The search covers 11 crystals that contain lithium. Goal: a minimum direct gap of 4.949 eV, within 0.200 eV. Each candidate is run separately with HSE06 in the unnamed plane-wave code. Structures come from an earlier relaxation with r2SCAN.

Known in advance, the mean atomic mass of each candidate is listed below:

```
candidate	mean atomic mass (u)
LiAlO2 (I-42d)	16
LiNbO2 (P6_3/mmc)	33
Li2MgZrO4 (I-4m2)	24
KLiNb2O6 (R3m)	33
LiAlSe2 (I-42d)	48
LiAlTe2 (P3m1)	72
LiInS2 (I-42d)	46
Li2O (antifluorite)	10
LiNbO3 (P4mm)	30
Rb2LiSbI6 (Fm-3m)	106
LiGaS2 (I-42d)	35
```

Earlier results for crystals that contain lithium show that a higher mean atomic mass mostly goes with a smaller minimum direct gap. This guides the choice.

The first candidate is LiAlO2. Its minimum direct gap comes out as 7.147 eV. The last result is above the target, so the search moves to a higher mean atomic mass. LiAlSe2, with 48 u, gives 3.966 eV. The last two points suggest, on a straight line, a mean atomic mass of about 38 u. With 35 u, LiGaS2 is the closest remaining choice, giving 4.220 eV. To bring the value up, the next candidate has a lower mean atomic mass: Li2MgZrO4 (24 u). It returns 4.934 eV. That matches 4.949 eV within the tolerance, so this is the crystal.